Sought among 13 single layers: an electron affinity of 4.433 eV, within 0.080 eV. Candidates are calculated one at a time with PBE in Quantum ESPRESSO 7.5. Each candidate's band gap is already known from earlier calculations:

```
candidate     band gap (eV)
GeSnSe2S2              0.44
CdHgI4                 1.38
NiI2                   0.34
ScTeCl                 2.04
Bi6Te6Se2S             0.89
GeSnCl4                2.41
BiSb5Te3Se6            0.79
Bi4Sb2Te3Se6           0.88
Zr2TeSeS2              0.21
MnCl2                  1.84
LiAlCl4                4.58
InAgI2                 2.15
CrSBr                  0.44
```

For single layers, earlier results link a larger band gap mostly to a smaller electron affinity. The choice of candidates follows this.

Starting with LiAlCl4: electron affinity 3.051 eV. Since the target is undershot, the next candidate is GeSnCl4, whose band gap is smaller at 2.41 eV, and it returns 4.447 eV. Match found after two runs: this crystal meets 4.433 eV within tolerance.